Here the task is to find which pressure gives Zr3NbO8 (R-3m) a lattice parameter c of 35.25 Å, within 0.02 Å, and SevenNet-0 calculations in SevenNet do the work. Keep in mind, though, that runs are possible at 0, 2.5, 5 and 7.5 GPa and nowhere in between.

We start at 0 GPa, which gives 35.49 Å. What we have so far is too high. Physics helps here: pressure usually shortens the lattice parameters. Following that, the next setting is 5 GPa, and it gives 35.24 Å. That is close enough, and with two runs made the search is finished.